For 10 crystals that contain chromium, the question is which one has a c-axis product of resistivity and mean free path of 17.786 ×10⁻¹⁶ Ω m² within 0.400 ×10⁻¹⁶ Ω m². Runs use PBEsol with VASP, one crystal at a time. Earlier calculations provide the Fermi velocity for all candidates, as shown here.

| candidate | mean Fermi velocity (×10⁵ m/s) |
|---|---|
| CrC (WC type) | 3.778 |
| CrWCN (P3m1) | 3.523 |
| NbCrGe (P3m1) | 3.136 |
| HfCrC (P3m1) | 2.050 |
| NbCrC (P3m1) | 3.801 |
| TiCrN (P3m1) | 3.496 |
| NbCrSi (P3m1) | 3.234 |
| CrMoC2 (P-3m1) | 3.037 |
| TiCrC (R3m) | 2.383 |
| CrP2 (P6/mmm) | 3.814 |

Earlier results for crystals that contain chromium show that those with a higher Fermi velocity mostly have a smaller c-axis product of resistivity and mean free path. This trend guides the choice of candidates, and it applies only to crystals that contain chromium.

1. The first candidate is CrMoC2, with a c-axis product of resistivity and mean free path of 10.591 ×10⁻¹⁶ Ω m².
2. Too low: the search moves to a lower Fermi velocity, choosing HfCrC (2.050 ×10⁵ m/s). The result is 20.000 ×10⁻¹⁶ Ω m².
3. Drawing a straight line through the last two results gives a Fermi velocity near 2.282 ×10⁵ m/s. TiCrC, with 2.383 ×10⁵ m/s, is the closest left and gives 11.727 ×10⁻¹⁶ Ω m².

Search result: none. The expected Fermi velocity lies between 2.050 ×10⁵ m/s and 2.383 ×10⁵ m/s, according to the search rule and the values computed so far. None of the untried candidates has a Fermi velocity in this range. The closest value, 20.000 ×10⁻¹⁶ Ω m², belongs to HfCrC.